PBEsol calculations in Quantum ESPRESSO 7.5 are used to find the biaxial strain in the (110) plane at which InCuSe2 (I-42d) has a density of 5.670 g/cm³, to within 0.008 g/cm³. Only the settings 0, +0.8, +1.6 and +2.4 % are open for runs.

At +1.6 % the calculation gives 5.717 g/cm³.
So far the result is too high. Because stretching a crystal usually lowers its density, the search moves to +2.4 %. The result there is 5.665 g/cm³.
That lies close enough to the target of 5.670 g/cm³, and the search stops here after two runs.
Between the runs, an interpolation puts exactly 5.670 g/cm³ at about +2.323 %.